Finding among gold-doped crystals that contain oxygen a crystal with a target change in volume per atom

The exercise asked which of 8 gold-doped crystals that contain oxygen had a change in volume per atom of 1.773 %, within 0.080 %. The change in volume per atom was calculated with r2SCAN+D3(BJ)-ATM in the unnamed plane-wave code, one candidate at a time.

The distance to the site's neighbours of each candidate was already known from earlier calculations and is listed below.

| candidate | crystal structure | defect | mean distance to neighbours (Å) |
|---|---|---|---|
| Ca2SnO4 | Pbam | Au-doped, cell of 28 atoms | 2.150 |
| ZrO2 | P4_2/nmc | Au-doped, cell of 48 atoms | 2.001 |
| BeO | P4_2/mnm | Au-doped, cell of 64 atoms | 2.086 |
| Mg5ZnO6 | Amm2 | Au-doped, cell of 48 atoms | 2.233 |
| Ta2O5 | Cmmm | Au-doped, cell of 28 atoms | 1.975 |
| SrTiO3 | I4/mcm | Au-doped, cell of 40 atoms | 2.039 |
| HgO | Pnma | Au-doped, cell of 32 atoms | 2.036 |
| LiTaO3 | R3c | Au-doped, cell of 70 atoms | 1.995 |

Among gold-doped crystals that contain oxygen, earlier results showed that the change in volume per atom was mostly larger where the distance to the site's neighbours was larger. The search followed this trend. The search started with Au-doped HgO. Its change in volume per atom was -1.239 %. Since the value was below the target, the search moved to a larger distance to the site's neighbours with Au-doped Mg5ZnO6, at 2.233 Å, which gave 1.772 %. This crystal fell within the tolerance, so the search was complete after two runs.